### Finding the pressure at which ZnSi2GeN4 (I-4) reaches a target lattice parameter c

We seek the pressure at which the lattice parameter c of ZnSi2GeN4 (I-4) reaches 8.073 Å within 0.006 Å, using calculations with PBEsol in Quantum ESPRESSO. Calculations are available only at 0, 1.5, 3 and 6 GPa.

The first run, at 0 GPa, gives 8.134 Å. The result is too high. It is known that pressure usually shortens the lattice parameters, which points to 3 GPa. The run at 3 GPa gives 8.072 Å. The result matches the target of 8.073 Å within tolerance, and no further runs are needed.